For CoNiB (Aem2), the mean nearest-neighbour distance should come to 2.1222 Å, within 0.0009 Å, and the task is to find the biaxial strain in the (100) plane that does this. Calculations are made with PET-OMat-S in UPET. The setup allows runs at -1.5, -0.75, 0 and +0.75 %, with no settings in between or beyond these.

Starting at -1.5 %, the calculation gives 2.1041 Å. So far the result is too low. It is known that stretching a crystal usually moves its atoms apart. That points to 0 % as the next setting, and it gives 2.1195 Å. The direction was right, the step too short. At +0.75 % the value is 2.1220 Å. With this result inside the tolerance, the search is complete after three runs.